**Tuning the density of states near the Fermi level of ReMo3S8 (single layer) by varying the biaxial strain in its plane**

The task is to find the biaxial strain in its plane at which ReMo3S8 (single layer) has a density of states near the Fermi level of 0.33 states/eV per atom, within 0.01 states/eV per atom. The calculations are carried out with PBE in CP2K 2026.2. Calculations can only be run at the following settings: -1, 0, +1 and +2 %.

At 0 %, the first calculation gives 0.40 states/eV per atom.

The value is too high. A second run, at −1 %, is needed to see which direction helps, and it gives 0.48 states/eV per atom.

From a straight line through the two most recent points, the target lies near +0.9 %. At +1 %, the nearest available setting, the result is 0.33 states/eV per atom.

As this falls within the tolerance, we stop the search, having made three runs in total.

For reference, all of the runs are collected in the following table in the order they were made.

```
strain (%)  DOS within 0.2 eV of the Fermi level (states/eV per atom)
0                                                                0.40
−1                                                               0.48
1                                                                0.33
```